The aim is to find which of 13 films that contain fluorine has an ionisation energy of 6.7 eV, to within 0.2 eV. The ionisation energy is calculated for one candidate at a time with PBEsol in GPAW 26.7.0.

Previously calculated values of the band gap are as follows for each candidate.

```
candidate           crystal structure                             film  band gap (eV)
PbF2(010)                        Pnma                            3.9 Å          4.553
SrZnAsF(100)                   P4/nmm                            6.1 Å          0.517
Si3F(111)                           –  9 Å, H-capped, F at the surface          0.769
Rb2NiF6(110)                    Fm-3m                            8.9 Å          1.443
BaCdAsF(100)                   P4/nmm                            6.6 Å          0.593
SrCaF4(101)                    P4/mmm                            6.5 Å          6.380
PbClF(100)                     P4/nmm                           10.2 Å          3.395
Sr4Ca6S5F10(11-20)                  –          10 Å, Sr at the surface          2.784
MgF2(110)                      rutile                            6.5 Å          6.066
CaF2(001)                        Pnma                            7.0 Å          6.840
AgHF2(11-20)                     R-3m                            7.4 Å          1.832
BaIF(100)                      P4/nmm                            4.6 Å          4.129
CsF(110)                    rock salt                            6.3 Å          4.074
```

The choice is guided by earlier results for films that contain fluorine: in these, the ionisation energy is mostly higher where the band gap is larger.

Starting with SrCaF4(101), the result is 7.7 eV.

Too high, so PbF2(010) is chosen next for its smaller band gap of 4.553 eV. Its result is 6.8 eV.

This is the crystal that matches 6.7 eV, so the search finishes here.